One candidate at a time, the minimum direct gap of 12 crystals that contain nitrogen is calculated with G0W0@PBE in ABINIT 10.8.3 until one comes to 11.063 eV within 0.200 eV. The geometries used were relaxed with PBE in advance. Known values of mean atomic mass for all candidates are as follows.

| candidate | structure | mean atomic mass (u) |
|---|---|---|
| BN | zinc blende | 12.4 |
| Li2SnN2 | P-3m1 | 32.1 |
| YBe2N2Cl | P-6m2 | 28.4 |
| YN | rock salt | 51.5 |
| AlAsN2 | P3m1 | 32.5 |
| YGaN2 | P-4m2 | 46.7 |
| AlN | zinc blende | 20.5 |
| ScBN2 | P3m1 | 20.9 |
| InAlN2 | P-6m2 | 42.5 |
| AlN | NiAs type | 20.5 |
| SrZn2N2 | P-3m1 | 49.3 |
| YScAlN3 | P3m1 | 33.8 |

Earlier results for crystals that contain nitrogen show that those with a higher mean atomic mass mostly have a smaller minimum direct gap, which guides the choice.

1. First comes AlN (NiAs type). Its minimum direct gap is 6.255 eV.
2. The last result is too low, so a crystal with a lower mean atomic mass comes next: BN, at 12.4 u. It gives 10.951 eV.

The result is close enough to the target, and the search among crystals stops here.